The task is to pick, from 12 crystals of four elements, a crystal whose maximum zone-centre phonon frequency without LO shift is 708.4 cm⁻¹, within 20.0 cm⁻¹. The maximum zone-centre phonon frequency without LO shift is computed with PBEsol in the unnamed plane-wave code, one candidate after another. For each candidate we already have the mean nearest-neighbour distance from earlier calculations:

| candidate | structure | mean nearest-neighbour distance (Å) |
|---|---|---|
| Ta2NbVC4 | P4/mmm | 2.19 |
| AlGaIn2P4 | Cm | 2.40 |
| HfVMoC2 | R3m | 2.11 |
| GaInAsN | Pmm2 | 2.17 |
| TiW2CN2 | Amm2 | 2.15 |
| Al2InSbP2 | P3m1 | 2.43 |
| ScInC3N6 | R3c | 1.40 |
| NaLiAl2O4 | C222_1 | 1.85 |
| TaNbMoC2 | R3m | 2.15 |
| ScGa2InN4 | P3m1 | 2.00 |
| AlGa2Cu3O6 | C2/m | 1.87 |
| ZrSn2Pb3O9 | Cm | 2.11 |

Earlier results for crystals of four elements suggest that a larger mean nearest-neighbour distance usually goes with a lower maximum zone-centre phonon frequency without LO shift, and we use that to guide the choice.

The first candidate, NaLiAl2O4, gives 854.2 cm⁻¹. That is too high, so the next candidate should have a larger mean nearest-neighbour distance: AlGa2Cu3O6, with 1.87 Å. It gives 720.5 cm⁻¹. This crystal matches the target within tolerance, which ends the search.